One at a time, candidates from 10 crystals of space group P3m1 are calculated with PET-OMat-S in UPET 0.3.1 until one shows an elastic constant C12 of 172 GPa, within 4 GPa.

From earlier calculations, the volumes per atom of the candidates are as follows.

| candidate | volume per atom (Å³) |
|---|---|
| CuAuPd2 | 15.23 |
| ZrNb2CN2 | 11.59 |
| Cr4MoAs4C | 13.23 |
| MnNiTeSe | 18.79 |
| Li18Si3Sn5 | 17.49 |
| Ta2CoCuSn2 | 17.09 |
| CoNiPI | 20.20 |
| AlBAsN | 12.68 |
| TiMoGe | 16.76 |
| HfVWC3 | 10.65 |

Among crystals of space group P3m1, a larger volume per atom has mostly gone together with a lower elastic constant C12 in earlier results, and the choice of candidates follows this trend. The first candidate is MnNiTeSe, whose elastic constant C12 comes out as 62 GPa. The result is too low. The next candidate therefore has a smaller volume per atom: ZrNb2CN2, at 11.59 Å³, which gives 153 GPa. This is too low, so a crystal with a smaller volume per atom comes next: HfVWC3, with a volume per atom of 10.65 Å³. It gives 170 GPa. The result agrees with 172 GPa within the tolerance, which identifies this crystal as the one sought.